## Finding the biaxial strain in the (001) plane that gives GeO2 (rutile) the wanted band gap

I want to know at which biaxial strain in the (001) plane the band gap of GeO2 (rutile) comes to 2.444 eV, within 0.020 eV. To find out, I run r2SCAN calculations in VASP 6.6.1. All structures come from an earlier relaxation with PBEsol. I can only run the calculation at the following settings: -1.5, -0.75, 0, +0.75 and +1.5 %.

I begin at 0 %, which gives 2.268 eV. The value so far is too low, but I do not yet know which way to go. A second run at +1.5 % gives 2.131 eV. From the last two runs, a straight line suggests about −1.93 %. I take −1.5 %, the nearest available setting, which gives 2.439 eV. That is close enough to the target of 2.444 eV, and I stop after three runs.